The task is to find the pressure at which Kr (fcc) has a reflectance at 589 nm of 5.7 %, within 0.2 %. The calculations are carried out with HSE06+BSE in VASP. Structural relaxation was done beforehand, with HSE06+D3. The runs are restricted to 0, 2, 4, 6 and 8 GPa, and no other settings can be used.

Starting at 4 GPa, we obtain 6.5 %. The value is too high. A second run, at 6 GPa, is needed to see which direction helps, and it gives 7.1 %. A linear estimate from the last two runs puts the target at about 1.3 GPa. The nearest setting we can use is 2 GPa, giving 5.7 %. That is within the tolerance, so the search finishes after three runs.

For reference, all of the runs are collected in the following table in the order they were made.

```
pressure (GPa),reflectance at 589 nm (%)
4,6.5
6,7.1
2,5.7
```